The mean nearest-neighbour distance of Si8Ge3C (Cm) as a function of strain along [100] under uniaxial stress

For Si8Ge3C (Cm), we seek the strain along [100] under uniaxial stress at which the mean nearest-neighbour distance equals 2.213 Å within 0.001 Å, using PBEsol calculations in VASP 6.6.1. For reference, the available settings are -4.5, -3, -1.5 and 0 %, and no others.

A first run is made at 0 %. The result is 2.219 Å. It is known that stretching a crystal usually moves its atoms apart. With the current value too high, the next setting to try is −1.5 %, which yields 2.216 Å. The last two points define a straight line that meets the target at about −3.0 %. At −3 %, the closest available setting, the value is 2.213 Å. This meets the target: at −3 %, the value is 2.213 Å, after three runs in all.